Goal: a maximum zone-centre phonon frequency without LO shift of 1024 cm⁻¹, within 20 cm⁻¹, among 11 crystals that contain niobium. Candidates are run singly with LDA in SIESTA.

For each candidate, the mean nearest-neighbour distance is available from earlier calculations. The values are as follows.

```
candidate	structure	mean nearest-neighbour distance (Å)
NbB2	P6/mmm	1.99
TaNbBi2	Imm2	2.85
YNbO4	Cmmm	2.01
NbAl3	I4/mmm	2.68
NbFeSb	half-Heusler	2.54
NbVN2	P-3m1	2.09
NbBO4	I4_1/amd	1.55
SrNbO3	cubic perovskite	2.16
ScNbO4	Cmmm	1.98
NbMo	Cmmm	2.74
NbSnS4	P-6m2	2.53
```

Earlier results for crystals that contain niobium show that those with a larger mean nearest-neighbour distance mostly have a lower maximum zone-centre phonon frequency without LO shift. This guides the choice of the next candidate. Starting with NbMo, the calculated maximum zone-centre phonon frequency without LO shift is 257 cm⁻¹. The result is below target. Next is ScNbO4, with a smaller mean nearest-neighbour distance of 1.98 Å, giving 820 cm⁻¹. From a straight line through the last two points, the target lies at a mean nearest-neighbour distance of roughly 1.70 Å. NbBO4, with 1.55 Å, comes closest and gives 1011 cm⁻¹. With this result inside the tolerance, this crystal is the answer. The search ends.